## Crystals of space group P-3m1 that contain oxygen: finding a crystal by its mean nearest-neighbour distance

Among 11 crystals of space group P-3m1 that contain oxygen, find one with a mean nearest-neighbour distance of 2.11 Å to within 0.02 Å. Each candidate needs its own MACE-MPA-0 calculation in MACE. We start from the mean atomic mass, which is known for all candidates:

```
candidate   mean atomic mass (u)
ScBiO3                        60
YGaCu2O4                      44
Ca2CdO3                       40
LaLuSc2O6                     50
YBiO3                         69
Ba2SrHf3O9                    69
LuScIn2O6                     55
SrNbAl2O6                     33
SiCO4                         17
LaBiO3                        79
ScAu2BiO4                     89
```

In crystals of space group P-3m1 that contain oxygen, mean atomic mass and mean nearest-neighbour distance mostly move together. Those with a higher mean atomic mass tend to have a larger mean nearest-neighbour distance. We choose with this in mind.

The first candidate is SrNbAl2O6. Its mean nearest-neighbour distance comes out at 1.92 Å.

Too low. The next candidate should have a higher mean atomic mass. We take YGaCu2O4 (44 u), which gives 1.93 Å.

The value falls short. We choose ScBiO3 next, since its mean atomic mass, 60 u, is higher. It gives 2.25 Å.

Drawing a straight line through the last two results suggests a mean atomic mass of about 53 u. Next is LuScIn2O6, which comes nearest with 55 u. It returns 2.14 Å.

The last two results, joined by a straight line, point to a mean atomic mass of roughly 54 u. Next: LaLuSc2O6 (50 u), result 2.12 Å.

The search ends here. This crystal is the one.